The task is to find, among 12 crystals that contain indium, one with a band gap of 0.91 eV within 0.05 eV. Candidates are calculated one after another using r2SCAN in the unnamed plane-wave code.

The following table gives the known mean atomic mass for each candidate.

| candidate | mean atomic mass (u) |
|---|---|
| AlIn2Sb3 (P-3m1) | 103.65 |
| Al2In2AsP3 (Amm2) | 56.43 |
| AlGa2InP4 (R3m) | 50.64 |
| AlInAg2Te4 (I-4) | 108.49 |
| In5As3P2 (Imm2) | 86.08 |
| AlGaIn2Se4S2 (P1) | 70.63 |
| GaIn3As2P2 (R3m) | 78.25 |
| InAu (Cm) | 155.89 |
| Al2Ga6In4Sb9As3 (Cm) | 93.84 |
| Y5Sc3In4N12 (I-4m2) | 50.28 |
| In2BiAs (I-42d) | 128.39 |
| GaInCu2S4 (I-4) | 54.98 |

For crystals that contain indium, previous calculations suggest that as the mean atomic mass rises, the band gap tends to fall. We choose the next candidate on that basis. We start with In5As3P2. Its band gap is calculated to be 0.39 eV. This is too low, so the next candidate should have a lower mean atomic mass: GaInCu2S4, with 54.98 u. It gives 0.79 eV. The value lies below the target, and the next choice is therefore Y5Sc3In4N12, with a lower mean atomic mass of 50.28 u. Its result is 0.89 eV. This time the target is met: Y5Sc3In4N12 gives 0.89 eV. In total, three runs were needed.